Locating a prescribed formation energy among crystals that contain lead

Among 13 crystals that contain lead, a crystal is sought whose formation energy lies within 0.090 eV/atom of -2.171 eV/atom. The formation energy is obtained candidate by candidate from PBE calculations in VASP.

The mean nearest-neighbour distance of each candidate is known from earlier calculations and is listed below.

```
candidate          mean nearest-neighbour distance (Å)
WPb3S6 (Fm-3m)                                    2.64
MgPb4Se2S3 (Cm)                                   2.82
Ti6GaPb (P-6m2)                                   2.89
Mo5Ge6Pb (P3m1)                                   2.63
Ca6SnPbO2 (Fm-3m)                                 2.63
PbTiO3 (I4/m)                                     1.93
ScPb2AsO6 (Imm2)                                  2.05
ZnPbTe2 (P6_3mc)                                  2.80
La2SnPbO6 (I4/m)                                  2.18
Sn2Pb5Se2S5 (R3m)                                 3.00
PdPtPbSb (P3m1)                                   2.78
HfTiPb2O6 (Pmm2)                                  2.05
Na2CoPbO4 (C2/m)                                  2.23
```

Within crystals that contain lead, earlier results suggest that the formation energy is mostly higher where the mean nearest-neighbour distance is larger. The candidates are chosen with this in mind.

The first candidate is Ti6GaPb, whose formation energy comes out as -0.163 eV/atom. The result lies above the target. Accordingly, La2SnPbO6 was selected, whose mean nearest-neighbour distance of 2.18 Å is smaller. Its calculation yielded -2.221 eV/atom. This crystal is therefore the one sought, and the search is concluded after two runs.